Among 16 crystals of space group Cm that contain sulfur, an effective hole mass of 0.31 mₑ, within 0.03 mₑ, is sought. Each candidate is calculated in turn with r2SCAN in the unnamed code.

Earlier calculations provide the band gap listed below for each candidate.

```
candidate	band gap (eV)
MgAu2SiSe3S	0.7
Cd6SeS5	1.4
MgCu2SiSe3S	1.5
MgCd2Hg3S6	0.8
Mg4Zn2Te3S3	1.7
Cd2HgSeS2	0.7
MgZn4HgSe2S4	1.5
AlGaIn2S6	1.8
Mg5HgSe2S4	2.1
Zn3Ga3SbAs2S3	1.1
Ag3TeC3S2N3	2.5
ZnGaCuS3	1.0
Zn4TeSe2S	1.3
Zn3CdTe2SeS	1.2
Mg2Cd2Te3S	1.7
K2Na2H4Se3S	3.1
```

Earlier results for crystals of space group Cm that contain sulfur show that a larger band gap mostly goes with a larger effective hole mass. This guides the choice of candidates.

First candidate: MgCu2SiSe3S. Its effective hole mass comes out as 0.52 mₑ. Too high. Next is a crystal with a smaller band gap: Zn3Ga3SbAs2S3, at 1.1 eV. It gives 0.18 mₑ. Following a linear estimate, the target should lie at a band gap of about 1.3 eV. No remaining crystal is closer to this than Zn4TeSe2S, at 1.3 eV. Its result is 0.29 mₑ. This is within the tolerance, and the search stops at this crystal after three runs.